## Search among crystals that contain aluminium for a target elastic constant C12

This search covers 14 crystals that contain aluminium. It looks for an elastic constant C12 of 51.63 GPa, within 3.00 GPa. Each run is a PBEsol calculation in VASP for a single candidate.

For each candidate, the volume per atom was calculated earlier. The table below collects these values.

| candidate | structure | volume per atom (Å³) |
|---|---|---|
| TaAl3Ni2 | P4/mmm | 13.222 |
| ScAlBi2O6 | R-3 | 12.077 |
| Al2SbAs | R3m | 26.051 |
| Nb2Al3Pt | P6_3/mmc | 15.387 |
| Ca2AlSbO6 | Fm-3m | 11.229 |
| LiAl | Fd-3m | 15.850 |
| AlGa3P4 | R3m | 20.184 |
| KNaAl2Te4 | I422 | 29.639 |
| Al4GaSb2As3 | I-4m2 | 25.221 |
| Ti4AlSiN2 | P-6m2 | 12.457 |
| AlGa2N3 | I-4m2 | 11.062 |
| AlGaAu | P4mm | 17.908 |
| Al3P2N | I-4m2 | 16.433 |
| Al3SbAs2 | I-4m2 | 24.947 |

Earlier results for crystals that contain aluminium show a trend. Those with a larger volume per atom mostly have a lower elastic constant C12. This guides the choice of candidates.

First, Al3P2N is tried. Its elastic constant C12 is 57.82 GPa.

Since the value is too high, AlGaAu follows. Its volume per atom of 17.908 Å³ is larger. The calculation gives 78.68 GPa.

With AlGaAu, the value moved the wrong way. So the volume per atom alone does not decide the outcome. Since the value is too high, Al3SbAs2 follows. Its volume per atom of 24.947 Å³ is larger. The calculation gives 27.54 GPa.

The target should lie near a volume per atom of 21.631 Å³, by a straight line through the last two results. AlGa3P4 has 20.184 Å³, the nearest value left. The calculation gives 51.74 GPa.

This crystal is the one sought. The search ends after four runs.